## Adjustment of share of Mg replaced by Ba to reach the required volume per atom of MgO (rock salt)

This memo records a search for the share of Mg replaced by Ba at which MgO (rock salt) has a volume per atom of 9.677 Å³, within 0.600 Å³, using PBEsol in VASP. The set of permitted settings is 0, 25, 50, 75 and 100 %. Runs outside this set are not possible.

A first calculation at 25 % returns 13.427 Å³. The value is too high, and the direction of change is not yet known. A second run at 0 % gives 9.325 Å³. The result meets the target of 9.677 Å³ within tolerance. The search ends after two runs. Interpolation between the runs puts exactly 9.677 Å³ at about 2.1 %.